**Which share of Ca replaced by Pb brings CaTe (rock salt) to the target longitudinal speed of sound?**

This part looks for the share of Ca replaced by Pb that gives CaTe (rock salt) a longitudinal speed of sound of 4.088 km/s, within 0.070 km/s. All runs use PET-OMAD-S in UPET. The workflow supports runs at 0, 25, 50, 75 and 100 % and at no other settings.

The first run, at 75 %, gives 3.081 km/s. We are below the target but do not yet know which way to go, so we also run at 25 %. That gives 3.601 km/s.

That moved in the right direction, though not far enough. The next run is at 0 %, further on, and gives 4.128 km/s. That falls within the tolerance, which finishes the search after three runs. An interpolation between the runs suggests that exactly 4.088 km/s corresponds to about 1.9 %.

To keep things easy to follow, all runs are collected below in the order they were done.

```
share replaced (%)  longitudinal speed of sound (km/s)
75                                               3.081
25                                               3.601
0                                                4.128
```